### Screening crystals of three elements by volume per atom

We look for a crystal with a volume per atom of 41.04 Å³, within 0.90 Å³. There are 12 crystals of three elements to choose from. Each candidate is calculated on its own, with SCAN0 in VASP 6.6.1.

The table below lists the known mean atomic mass of each candidate.

```
candidate         structure  mean atomic mass (u)
Li2SnTe3               Imm2                 85.90
LiAgS          half-Heusler                 48.96
CdGeAs2               I-42d                 83.72
LiAgSe         half-Heusler                 64.59
CaAl2Te4              P-42m                 86.35
LaCuO2                 R-3m                 58.61
CdGeN2                I-42d                 53.26
Li2GeTe3               Imm2                 78.22
LiAgTe         half-Heusler                 80.80
LiPbBr3    cubic perovskite                 90.77
Al2HgTe4              P-42m                109.28
CsPbBr3    cubic perovskite                115.96
```

We use a trend from earlier results. In crystals of three elements, a higher mean atomic mass usually comes with a larger volume per atom. The search begins with LiAgS, which gives 17.47 Å³. This falls short. We try Al2HgTe4, with a higher mean atomic mass of 109.28 u. It gives 31.90 Å³. The result is too low. Next comes a crystal with a higher mean atomic mass. We take CsPbBr3 (115.96 u) and get 41.08 Å³. This matches the target of 41.04 Å³. The search ends here.